Calculations with r2SCAN in the unnamed code are used to find which of 9 crystals of space group C2/m has a density of 13.73 g/cm³ to within 0.30 g/cm³, treating one candidate at a time. For all candidates, the mean atomic mass is available beforehand, as listed below.

```
candidate,mean atomic mass (u)
Cu5Ir,85
NiCu5,63
LaNbO4,49
Si2Ge,43
Y2ScCu3O6,42
Y2ScAg3O6,54
K2WO4,47
Y2ScAu3O6,76
Fe2Ni4Pt3,104
```

Among crystals of space group C2/m, earlier results indicate that a higher mean atomic mass mostly goes with a higher density. The search uses this as a guide.

The search starts with Y2ScAg3O6, for which the calculation gives 5.72 g/cm³. As the value is too low, a candidate with a higher mean atomic mass is selected, namely Fe2Ni4Pt3, with 104 u. Its result is 13.60 g/cm³. This satisfies the tolerance, so the crystal is the one sought. The search required two runs in total.